Here we search 10 crystals of three elements for a band gap of 2.247 eV, to within 0.100 eV. Each candidate is calculated in turn with PBEsol, using Quantum ESPRESSO. Before these calculations, the crystal structures were relaxed with r2SCAN. Here is the mean atomic mass of every candidate, which is known beforehand.

| candidate | structure | mean atomic mass (u) |
|---|---|---|
| HfSiO4 | Cmmm | 45 |
| Al2InN3 | Cmc2_1 | 35 |
| HfTi3O8 | C2/m | 38 |
| MnCuO2 | P-1 | 38 |
| Sr4Se3S | Pm-3m | 77 |
| WMoN2 | Imm2 | 77 |
| Zr2CN | P3m1 | 52 |
| HfSiO4 | I4_1md | 45 |
| ZrTiO4 | Pc | 34 |
| In2TeS | R-3m | 97 |

Earlier results for crystals of three elements show that those with a higher mean atomic mass mostly have a smaller band gap, which helps guide the choice.

For the first candidate, MnCuO2, the calculated band gap is 0.632 eV. Since the value falls short, we turn to ZrTiO4, with a lower mean atomic mass of 34 u. The result is 2.888 eV. Joining the last two results with a straight line suggests a mean atomic mass near 35 u. Among those left, Al2InN3 is nearest with 35 u. It comes out at 2.244 eV. This is the crystal we were looking for, found after three runs.